## Volume per atom of Zr3Hf2N5 (R-3m) as a function of biaxial strain in the (0001) plane

Calculations with PBE in VASP 6.6.1 are used to find the biaxial strain in the (0001) plane at which the volume per atom of Zr3Hf2N5 (R-3m) comes to 11.926 Å³, allowing a deviation of 0.040 Å³. Only the settings -3, -1.5, 0, +1.5 and +3 % are accessible to calculation.

The first run, at -3 %, gives 11.540 Å³. The value obtained so far is too low. Since stretching a crystal usually gives it more volume, the next run is made at -1.5 %, which gives 11.742 Å³. Drawing a straight line through the two most recent results, one expects the target at roughly -0.1 %. At 0 %, the nearest setting to this, the value is 11.950 Å³. This result agrees with the target of 11.926 Å³ within the tolerance, and the search ends after three runs.

The runs described above are listed below in the order in which they were carried out.

| strain (%) | volume per atom (Å³) |
|---|---|
| -3 | 11.540 |
| -1.5 | 11.742 |
| 0 | 11.950 |